At which strain along [100] under uniaxial stress does AlCuTe2 (I-42d) attain a transverse strain of 0.3 % within 0.1 %? I address this question with r2SCAN in VASP. The settings available to me were -1.6, -0.8, +0.8 and +1.6 %, and I have no results in between.

The initial run at +0.8 % gives a value of -0.3 %. At this point my result was too low. It is known that a crystal that is stretched in one direction usually shrinks across it, so the next setting I chose was -1.6 %, and it yielded 0.6 %. The last two runs, joined by a straight line, put the target at roughly -0.80 %. At -0.8 %, the nearest available setting, I find 0.3 %. The result agrees with 0.3 % within the tolerance, which concluded the search. In total I made three runs.

Below, the runs appear in the order of their execution.

```
strain (%)  transverse strain (%)
0.8                          -0.3
-1.6                          0.6
-0.8                          0.3
```